This search covers 10 crystals of space group P1. It seeks a band gap of 2.12 eV (tolerance 0.10 eV) and calculates it with HSE06 in the unnamed plane-wave code for one candidate at a time. Structures were relaxed beforehand with PBEsol.

The mean atomic mass of each candidate is already known:

```
candidate      mean atomic mass (u)
Ge2SeS3                          53
ScAl3Ga4O12                      30
Sc3AlGa4O12                      32
Al2GaInS5O                       41
MgZnSn6O8                        58
LaYSiGeO7                        40
Ga2InSb3As2P4                    74
Al3Ga2InAs2P4                    51
Ge6Se7S5                         64
YAl6GaIn4N12                     39
```

Guide for crystals of space group P1, from earlier results: a higher mean atomic mass mostly comes with a smaller band gap.

1. Calculated first, Al2GaInS5O has a band gap of 2.50 eV.
2. That is too high, so a crystal with a higher mean atomic mass is next: Al3Ga2InAs2P4, at 51 u. It gives 2.06 eV.

This is the crystal the search was for, and no further candidate is checked.